The task is to set the share of Cd replaced by Mg so that the lattice parameter b of CdTe (wurtzite) is 8.04 Å, give or take 0.01 Å. We use PBE calculations in GPAW 26.7.0. The runs are limited to 0, 25, 50, 75 and 100 %.

At 50 %, the first run gives 8.01 Å.

That is too low. To find out which way to go, we make a second run at 25 %. The result is 8.04 Å. This result is within the tolerance. The search took two runs in total.